For AlGa2As3 (P3m1) we search for the biaxial strain in the (0001) plane that gives a mean nearest-neighbour distance of 2.4502 Å within 0.0020 Å. Each run is a PBEsol calculation in GPAW 26.7.0. The setup allows runs at -2.25, -1.5, -0.75 and 0 % and at nothing in between.

The first run, at −1.5 %, gives 2.4401 Å. Our last value was too low, and since stretching a crystal usually moves its atoms apart, we know where to look next. The run at 0 % gives 2.4610 Å. Fitting a straight line to the last two runs gives an estimate of about −0.78 %. We take −0.75 %, as close as we can get, and obtain 2.4514 Å. The result lies within the tolerance, and we stop the search at this point.